At which biaxial strain in the (110) plane does Na2S (antifluorite) reach an in-plane stress of 1.5 GPa, within 0.2 GPa? LDA calculations in CP2K 2026.2 answer this. The search is restricted to the settings -3, -1.5, +1.5 and +3 %.

The first run, at -1.5 %, gives -1.1 GPa.

Value too low. Since more stretching needs more tensile stress, next: +1.5 %, giving 1.0 GPa.

Going on in the same direction, the run at +3 % gives 1.8 GPa.

Between neighbouring settings +1.5 % and +3 % the result passes 1.5 GPa without coming within the tolerance. Best: +3 %, 1.8 GPa. Interpolated estimate: about +2.4 %.